### NiPdGe2 (P2_1/m): setting lattice parameter a by share of Ge replaced by Ga

NiPdGe2 (P2_1/m): the share of Ge replaced by Ga that gives a lattice parameter a of 5.586 Å within 0.004 Å is sought. Each run uses r2SCAN in the unnamed code. The available settings are 0, 6.25, 12.5 and 25 %, and no others can be run.

Starting at 0 %: 5.544 Å.

Too low on the first run, which already used an extreme setting. The search can only continue on the opposite side. 12.5 % gives 5.586 Å.

This result is close enough to 5.586 Å, and the search ends.